This entry records a search for the biaxial strain in the (001) plane that brings the mean nearest-neighbour distance of TiV4Si3 (I4/mcm) to 2.419 Å, with a tolerance of 0.003 Å. Each run uses LDA in CP2K 2026.2. Results can only be obtained for -2.4, -1.2, 0, +1.2 and +2.4 %.

The initial calculation, at -1.2 %, returns 2.405 Å. At this stage the result is too low. It is known that stretching a crystal usually moves its atoms apart, so the search moved to +1.2 %, which gave 2.432 Å.

On a linear estimate from the two latest runs, the target lies near 0.0 %. The nearest setting is 0 %, giving 2.421 Å. That is close enough to the target of 2.419 Å, and the search stops after three runs.